We want to find the biaxial strain in the (001) plane at which NaLaZr2O6 (I-42m) has a mean nearest-neighbour distance of 2.1806 Å, give or take 0.0010 Å. The runs use PBE in VASP 6.6.1. We can run the calculation at -2, -1, 0, +1 and +2 %, and at no other setting.

Our starting point is 0 %, which gives 2.1946 Å.

The result so far is too high, and stretching a crystal usually moves its atoms apart. On that basis the search continues with -1 %, which returns 2.1877 Å.

From the last two runs, a linear estimate gives about -2.0 %. At -2 %, the nearest available setting, the result is 2.1799 Å.

Since this is within the tolerance, we stop here.